Consider 12 crystals that contain tin. Using PET-OMAD-S in UPET 0.3.1, we calculate the mean nearest-neighbour distance candidate by candidate until one reaches 2.8999 Å within 0.0500 Å.

Each candidate is listed below together with its mean atomic mass, which is known beforehand.

```
candidate	structure	mean atomic mass (u)
SiSn	Pm	73
ZnHgSnSe3S	P1	93
ZnCdSn2O6	R3	51
CaTl2Sn	P4/mmm	142
K2GeSnCl6	Pm	48
Zn2Sn2TeSe3	P4/mmm	92
KLaSn2O6	P4/mmm	51
Si2GeSn3C6	Cm	46
SrSn3Te4	Pm-3m	119
Ag2Sn	antifluorite	111
Si2SnC3	P3m1	35
Hf3SnO8	P-43m	65
```

Earlier results for crystals that contain tin show that those with a higher mean atomic mass mostly have a larger mean nearest-neighbour distance, and we use this to guide the choice among the candidates. We start with ZnCdSn2O6, for which the calculation gives 2.0619 Å. The value lies below the target, so the next candidate should have a higher mean atomic mass. We take SrSn3Te4, with 119 u, and obtain 3.1912 Å. A straight line through the last two results puts the target at a mean atomic mass of about 101 u. Of the candidates left, ZnHgSnSe3S comes nearest with 93 u, and it gives 2.4293 Å. A linear estimate from the last two points places the target at a mean atomic mass of roughly 109 u. We therefore take Ag2Sn (111 u), the nearest of those left, and obtain 2.7736 Å. Having completed four runs, we can state the outcome of the exercise. The rule of the search, read against the results obtained, requires a mean atomic mass between 111 u and 119 u if the crystal is to reach 2.8999 Å. Since none of the remaining candidates has a mean atomic mass in that range, the search stops here without a match, the nearest result being 2.7736 Å for Ag2Sn.